I sought the biaxial strain in the (0001) plane at which the density of SrCu5 (P6/mmm) reaches 7.598 g/cm³ within 0.010 g/cm³, using PET-OMAD-S calculations in UPET. Calculations can be carried out only at the following settings: -3, -2, -1 and 0 %.

The initial calculation at 0 % resulted in 7.331 g/cm³. It is known that stretching a crystal usually lowers its density. As my value so far was too low, I moved to −2 %, where the calculation gave 7.513 g/cm³. From a linear estimate through the last two points, the target should lie at roughly −2.9 %. I chose −3 % as the nearest available setting, which gave 7.599 g/cm³. This lies within the tolerance around the target of 7.598 g/cm³, so I ended the search after three runs.